Among 8 crystals that contain germanium, we seek one whose formation energy is -0.713 eV/atom, within 0.030 eV/atom. Calculations with PBE in VASP check the candidates one at a time.

The mean nearest-neighbour distance of every candidate is already known from earlier calculations. Here they are.

\begin{tabular}{lr}
\hline
candidate & mean nearest-neighbour distance (Å) \\
\hline
HfSi4GeN8 (R3m) & 1.87 \\
Zr2ZnNi2Ge (Amm2) & 2.61 \\
SiGeSn2O8 (Cmm2) & 1.89 \\
Ge2SnTeSe2 (P3m1) & 2.80 \\
RuGeS (Pmn2\_1) & 2.36 \\
ZrGe3Sn4 (P3m1) & 2.69 \\
ZrSi2Ge2C (Cm) & 2.12 \\
SiGe2Sn (Cm) & 2.50 \\
\hline
\end{tabular}

Among crystals that contain germanium, a larger mean nearest-neighbour distance mostly goes with a higher formation energy, according to earlier results. The search uses this to pick the next candidate.

For ZrGe3Sn4, the first candidate, the formation energy is 0.203 eV/atom. That is too high. So the next crystal should have a smaller mean nearest-neighbour distance. We pick ZrSi2Ge2C, with 2.12 Å. It gives 0.117 eV/atom. To bring the value down, we need a smaller mean nearest-neighbour distance. HfSi4GeN8 has 1.87 Å and gives -0.726 eV/atom. This crystal is the one that was sought, and the search stops.